The aim is the strain along [010] under uniaxial stress at which Y3Sc3FeSb2 (Amm2) has a volume per atom of 23.41 Å³, within 0.02 Å³. Runs with vdW-DF-C09 in SIESTA are used to find it. The available settings are limited to -1, 0, +1 and +2 %.

At 0 %, the first result is 23.52 Å³. So far the value was too high. The next setting, -1 %, lies on the side indicated by the fact that stretching a crystal usually gives it more volume. Its result was 23.42 Å³. This lies within the tolerance of the target, so the search ends.